We want the biaxial strain in the (0001) plane that brings the in-plane stress of In2Se3 (P6_1) to 0.354 GPa, allowing 0.040 GPa either way. Calculations with r2SCAN in VASP settle this. The settings we can compute are limited to -1, -0.5, +0.5 and +1 %.

The first run, at -0.5 %, gives -0.238 GPa.

So far the result is too low. We know that more stretching needs more tensile stress, and that points the search toward +0.5 %. The run with +0.5 % gave 0.235 GPa.

The direction was right, the distance too short. A run further along at +1 % gives 0.436 GPa.

No available setting meets the target. The neighbouring settings +0.5 % and +1 % bracket 0.354 GPa, yet both miss the tolerance. Of the two, +1 % comes closest at 0.436 GPa, and linear interpolation puts the target at about +0.80 %.